# Searching crystals of space group P-3m1 for a chosen minimum direct gap

The task: find, among 14 crystals of space group P-3m1, a crystal whose minimum direct gap is 1.709 eV, within 0.070 eV. Each candidate gets its own HSE06@PBE calculation in GPAW. r2SCAN+D3(BJ) supplies the relaxed structures on which these calculations rest. The table lists the mean atomic mass of each candidate, which we already know.

```
candidate,mean atomic mass (u)
W2SeS3,90.47
MoSeS,68.99
In4SeS3,79.30
Al2SeS,41.25
GaInS2,62.17
Sn3Se4S2,81.79
ZrMo2O8,37.37
ZrSn3Se4S4,74.29
ZrHf2S6,71.17
HfSn2S6,67.59
Ga2SeS,62.62
MoTeSe,100.84
SiH,14.55
In2SeS,85.17
```

Earlier results on crystals of space group P-3m1 point to a trend: where the mean atomic mass is higher, the minimum direct gap is mostly smaller. This trend guides the choice. First we calculate Ga2SeS, which gives a minimum direct gap of 2.150 eV. The value is too high. Next comes ZrHf2S6, whose mean atomic mass of 71.17 u is higher, and it gives 2.729 eV. Against the rule of thumb, ZrHf2S6 leaves us further from the target, which shows the limits of the mean atomic mass as a guide. We need a lower value, so we choose W2SeS3, with a higher mean atomic mass of 90.47 u. Its result is 1.532 eV. A straight line through the last two results puts the target at a mean atomic mass of about 87.62 u. Of the candidates left, In2SeS comes nearest (85.17 u), and it gives 1.315 eV. The value for In2SeS departs from the target, against expectation. We keep in mind that the mean atomic mass is only a guide, and go on. Since the value lies below the target, we move to a lower mean atomic mass and take ZrSn3Se4S4, at 74.29 u. It yields 1.754 eV. This is the crystal we are looking for, so the search stops here.